**Setting the lattice parameter a of MoSi2 (I4/mmm) through the choice of pressure**

Task: find the pressure at which MoSi2 (I4/mmm) has a lattice parameter a of 3.191 Å ± 0.003 Å, using PBEsol in the unnamed plane-wave code. Only 0, 3, 6, 9 and 12 GPa are available as settings for the runs.

We start at 9 GPa and obtain 3.147 Å.
The current result is too low. Because pressure usually shortens the lattice parameters, the step goes to 3 GPa. It gives 3.175 Å.
A linear estimate based on the last two runs gives about -0.4 GPa. The closest setting available is 0 GPa, with 3.190 Å.
The result is close enough to 3.191 Å, and the search ends here.

The table lists all runs described above in the order in which they were made.

```json
[
  {"pressure (GPa)": 9, "a (Å)": 3.147},
  {"pressure (GPa)": 3, "a (Å)": 3.175},
  {"pressure (GPa)": 0, "a (Å)": 3.190}
]
```